Calculations (LDA, VASP 6.6.1) are used to find at which pressure the mean nearest-neighbour distance of MgSnO2 (P4mm) equals 2.0150 Å, to within 0.0009 Å. Runs are possible only at the following settings: 0, 2, 4, 6 and 8 GPa.

Starting at 0 GPa, a value of 2.0259 Å is found. Result so far: too high. It is known that pressure usually brings the atoms closer together. Accordingly, 2 GPa was run next and gave 2.0200 Å.

The linear estimate is about 3.7 GPa. Nearest setting: 4 GPa. Result: 2.0152 Å. This is within the tolerance, and the search ends.